This section concerns the pressure needed for the lattice parameter a of Ga2PN (P-4m2) to reach 3.50 Å, within a tolerance of 0.01 Å. I ran PBE calculations in the unnamed code at successive settings. Calculations can be carried out only at the following settings: 0, 2, 4 and 8 GPa.

I began at 0 GPa and obtained 3.57 Å.

It is known that pressure usually shortens the lattice parameters. As my value so far was too high, I moved to 4 GPa, where the calculation gave 3.53 Å.

A straight line through the last two runs reaches the target at about 7.0 GPa. The nearest available setting is 8 GPa, which gave 3.49 Å.

This lies within the tolerance around the target of 3.50 Å, so I ended the search after three runs.